We look for the thickness of a film with (110) faces at which BN (zinc blende) has a mean nearest-neighbour distance of 1.517 Å (to within 0.002 Å), using MACE-MPA-0 in MACE. Runs can be performed at 5.1, 6.4, 7.7 and 9 Å, but not at any intermediate setting.

Our first run is at 9 Å and gives 1.529 Å. Starting from an extreme setting, the first result came out too high. This leaves the settings on one side only, and the next run, with 7.7 Å, yields 1.518 Å. That result meets the target of 1.517 Å within the tolerance, and we stop after two runs.